**Finding a crystal with a specified band gap among crystals that contain germanium**

Which of 13 crystals that contain germanium reaches a band gap of 2.0 eV, within 0.2 eV? We answer by computing candidates in turn with r2SCAN in VASP. Structural relaxation preceded these calculations and used LDA. We list the candidates together with their known mean atomic masses.

| candidate | structure | mean atomic mass (u) |
|---|---|---|
| Ge4SN4O | Cm | 39.46 |
| LuAuGe | P6_3mc | 148.19 |
| Zn4Si3GeN8 | P-4 | 33.15 |
| PtGe | Pnma | 133.86 |
| SiGeO4 | C2 | 27.45 |
| Zn2SiGeN4 | P2_1 | 35.94 |
| Mg2TiGeO6 | R3 | 26.51 |
| CoGe | P2_13 | 65.78 |
| Si5Ge3Sn4 | Cm | 69.43 |
| GeSn2N4 | P2_1/m | 52.30 |
| PtGe | P2_13 | 133.86 |
| Pd2GeSn | Pmn2_1 | 101.05 |
| CoNi3Ge8 | P4/mmm | 68.00 |

Earlier results for crystals that contain germanium show that a higher mean atomic mass mostly goes with a smaller band gap. This trend guides the choice of candidates. The search begins with Zn2SiGeN4. Its band gap is 3.3 eV. The value lies above the target, so we move to a higher mean atomic mass. CoGe has 65.78 u and gives 0.0 eV. We draw a straight line through the last two results. It places the target near a mean atomic mass of 47.70 u. The nearest remaining candidate, GeSn2N4 at 52.30 u, gives 1.2 eV. A linear estimate from the last two results suggests a mean atomic mass near 43.31 u. The closest remaining candidate is Ge4SN4O, with 39.46 u. Its result is 3.2 eV. The search ends without a match. The results so far and the search rule place the wanted crystal at a mean atomic mass between 39.46 u and 52.30 u. No untried candidate has a mean atomic mass in that range. The closest result was that of GeSn2N4, at 1.2 eV.